# Finding a crystal with a chosen change in volume per atom among point defects in crystals that contain zirconium

This search looks among 14 point defects in crystals that contain zirconium for one whose change in volume per atom is 1.10 % within 0.10 %, calculating candidates one by one with r2SCAN+D3(BJ) in VASP.

Values of the distance to the site's neighbours from earlier calculations are available for all candidates and appear in the table that follows.

| candidate | crystal structure | defect | mean distance to neighbours (Å) |
|---|---|---|---|
| ZrHfTeS3 | P3m1 | V-doped, cell of 24 atoms | 2.449 |
| ZrHf3Se8 | P2/m | S-doped, cell of 24 atoms | 2.537 |
| ZrMoS4 | P-6m2 | P-doped, cell of 24 atoms | 2.440 |
| ZrS2 | CdI2 type | As-doped, cell of 27 atoms | 2.688 |
| ZrTiSeS3 | P3m1 | Hf-doped, cell of 24 atoms | 2.521 |
| ZrTe2 | CdI2 type | Bi-doped, cell of 27 atoms | 2.991 |
| ZrTiPt2Te8 | P2/m | 6.25% Bi | 2.773 |
| ZrHfS4 | P2/m | Bi-doped, cell of 24 atoms | 2.755 |
| ZrSn3Se8 | P-3m1 | 6.25% I | 3.048 |
| Zr2HfSe6 | P-31m | Ti-doped, cell of 27 atoms | 2.588 |
| Zr2Pt3Se7S3 | P3m1 | 4.76% As | 2.476 |
| ZrPt2Se6 | P-3m1 | I-doped, cell of 36 atoms | 2.736 |
| ZrHf2S6 | P-3m1 | As-doped, cell of 36 atoms | 2.694 |
| ZrHf4Se10 | P-3m1 | 10% Sb | 3.014 |

Earlier results for point defects in crystals that contain zirconium show that those with a larger distance to the site's neighbours mostly have a larger change in volume per atom, and this guided the choice of candidates.

For the first candidate, S-doped ZrHf3Se8, the calculation gives -0.63 %.

To raise the result, we choose a crystal with a larger distance to the site's neighbours, Bi-doped ZrHfS4 at 2.755 Å, which gives 1.14 %.

That places it within the tolerance, and the search concludes after two runs.